Finding the share of N replaced by P that gives BN (zinc blende) a target volume per atom

I searched for the share of N replaced by P that gives BN (zinc blende) a volume per atom of 6.56 Å³, accepting a deviation of 0.30 Å³. All runs used SCAN with VASP. It should be said that the calculations are restricted to 0, 25, 50, 75 and 100 %.

At 50 %, the calculation gives 8.66 Å³. The value is above the target. Since one point does not indicate the direction, I tried 75 % next, which gave 10.07 Å³. That moved away from the target. Going in the opposite direction, to 25 %, gave 7.30 Å³. Drawing a straight line through the two most recent points puts the target near 12 %, so the next run is at 0 %, the closest setting available, and it yields 5.87 Å³. This concludes the search without success. The results for 0 % and 25 % lie on either side of the target of 6.56 Å³, and no setting exists between them, but both miss the tolerance. Closest is 0 %, which gives 5.87 Å³. Linear interpolation puts the target at approximately 12 %.

For reference, the table below lists all runs described above, in the order in which they were made.

| share replaced (%) | volume per atom (Å³) |
|---|---|
| 50 | 8.66 |
| 75 | 10.07 |
| 25 | 7.30 |
| 0 | 5.87 |